Which of 14 crystals that contain indium has an elastic constant C44 of 52 GPa, within 1 GPa? The elastic constant C44 is calculated with PET-OMat-S in UPET, one candidate at a time. Each candidate's volume per atom, known from earlier calculations, is shown in the table.

| candidate | volume per atom (Å³) |
|---|---|
| InB3N4 (P-43m) | 8.166 |
| AlIn6As2P5 (R3m) | 26.454 |
| InCo3NiCu3 (P-6m2) | 12.455 |
| LuZnInNi (F-43m) | 17.620 |
| InAu2Pd (P4/mmm) | 17.981 |
| GaInBiP (R3m) | 29.766 |
| In4SbAs3 (P3m1) | 31.394 |
| GaInSb2 (P-4m2) | 33.224 |
| ZrMnInAu (P4mm) | 19.317 |
| InAu2PdSn (P3m1) | 21.646 |
| ScZrInC (P-6m2) | 18.608 |
| In4AsP3 (P-43m) | 27.220 |
| Y3AlIn2N6 (P31m) | 16.142 |
| Mg3In (Cu3Au type) | 22.574 |

The choice is guided by earlier results for crystals that contain indium: where the volume per atom is larger, the elastic constant C44 is mostly lower.

First up: ScZrInC, with an elastic constant C44 of 45 GPa. Below target, so the search moves to a smaller volume per atom: Y3AlIn2N6 at 16.142 Å³ gives 52 GPa. The search ends here, after two runs: this crystal meets the target, 52 GPa.